Tuning the mean nearest-neighbour distance of SiC (P6_3mc) through the pressure

To find the pressure at which SiC (P6_3mc) attains a mean nearest-neighbour distance of 1.8860 Å, within 0.0010 Å, we performed a series of PBE calculations with VASP 6.6.1. Since runs are possible only at 0, 3, 6 and 9 GPa, the answer is restricted to these values.

We began at 9 GPa, where the calculation yields 1.8698 Å. It is known that pressure usually brings the atoms closer together. As the current result was too low, this pointed to 3 GPa as the next setting, and the run there gave 1.8857 Å. The result is thus within the tolerance, and the search concluded after two runs in total.